## A crystal with a chosen longitudinal speed of sound among crystals of space group I-4

This entry searches 11 crystals of space group I-4 for a longitudinal speed of sound of 6.254 km/s within 0.100 km/s, calculating one candidate at a time by PET-MAD-S 1.6 in UPET.

From earlier calculations, the candidates have the volumes per atom shown here.

| candidate | volume per atom (Å³) |
|---|---|
| InCuSn2P4 | 23.4 |
| YAl2InN4 | 13.3 |
| LiAl2AgTe4 | 30.2 |
| LiAl2AgSe4 | 23.9 |
| MgCu2SnTe4 | 30.0 |
| ScInAg2S4 | 24.4 |
| ZnCu2SiS4 | 17.9 |
| ZnCdSn2Sb4 | 33.1 |
| LiAl2AgS4 | 20.6 |
| Na2SbPN4 | 13.0 |
| MgCu2PbTe4 | 31.0 |

For crystals of space group I-4, earlier results show that a lower longitudinal speed of sound mostly comes with a larger volume per atom. This guides my choice among the candidates.

For ScInAg2S4, the first candidate, the result is 3.951 km/s. That is too low, so I turn to a crystal with a smaller volume per atom: Na2SbPN4, whose volume per atom is 13.0 Å³. It gives 6.288 km/s. So this is the crystal the search was meant to find.